Selecting from crystals of two elements by density

The question is which of 10 crystals of two elements has a density of 16.47 g/cm³, within 0.50 g/cm³. The density is calculated for one candidate at a time with EAM in LAMMPS. Each candidate's mean atomic mass, known beforehand, appears in the table below.

```
candidate  structure  mean atomic mass (u)
W4Mo3           Fmm2                 146.2
Co3Pd          P-6m2                  70.8
WMo             Cmmm                 139.9
W7Mo            C2/m                 172.9
Co2Ni         I4/mcm                  58.9
Ta3W2           Fmmm                 182.1
Al2Cu      CdI2 type                  39.2
W2Mo            Fmmm                 154.5
AlNi            Pmmn                  42.8
TaMo            Cmmm                 138.4
```

The choice draws on earlier results for crystals of two elements: those with a higher mean atomic mass mostly show a higher density.

First in line is Ta3W2, whose density is 17.75 g/cm³. The value lies above the target, so the search turns to a lower mean atomic mass and takes W7Mo, at 172.9 u. This gives 18.10 g/cm³. With W7Mo, the result moves away from the target, so the mean atomic mass cannot be all that matters. The search proceeds. Since the result is above the target, the next candidate has a lower mean atomic mass. The choice is W2Mo (154.5 u), which gives 16.20 g/cm³. This crystal is the one the search was looking for, found after three runs.